The question addressed here is which of 12 crystals of four elements reaches a band gap of 2.2 eV, with a tolerance of 0.1 eV. It is answered by calculating the band gap with r2SCAN+rVV10 in the unnamed code, candidate by candidate. The table below shows the formation energy of each candidate, as obtained in earlier calculations.

| candidate | formation energy (eV/atom) |
|---|---|
| HfTa2GeO8 (Pmm2) | -2.7420 |
| PbSbS2Br (C2/m) | -0.6874 |
| MgAlGaO4 (Imma) | -2.8603 |
| Si3Ge2Sn2C3 (R3m) | 0.3400 |
| Zn4CdSe2S3 (R3m) | -0.8933 |
| Zr2TiGeO8 (I-4) | -3.2425 |
| Sc3AlInN5 (R3m) | -1.5887 |
| Sb2As4Te8S (C2/m) | -0.0290 |
| HfNbV2N4 (P3m1) | -1.3838 |
| HfNbRu2N4 (P3m1) | -0.5097 |
| Li2Pd3TeO8 (R-3m) | -1.0148 |
| K2TaNbO6 (Fm-3m) | -2.9032 |

The search is guided by earlier results for crystals of four elements: in these, a higher formation energy is mostly accompanied by a smaller band gap.

The first candidate is PbSbS2Br, whose band gap comes out as 1.4 eV. With the value too low, HfNbV2N4 is chosen next for its lower formation energy of -1.3838 eV/atom. The calculation returns 0.0 eV. The result for HfNbV2N4 runs against the expected trend, moving away from the target. The formation energy therefore offers only partial guidance, and the search continues. With the value too low, Zr2TiGeO8 is chosen next for its lower formation energy of -3.2425 eV/atom. The calculation returns 3.7 eV. A linear estimate from the two most recent results places the target near a formation energy of -2.4890 eV/atom. The closest remaining candidate is HfTa2GeO8 (-2.7420 eV/atom), which yields 1.1 eV. A straight line through the last two results puts the target at a formation energy of about -2.9537 eV/atom. Among the remaining candidates, K2TaNbO6 comes nearest, with -2.9032 eV/atom, and it gives 2.3 eV. This is close enough to the target of 2.2 eV, and the search concludes with this crystal after five runs.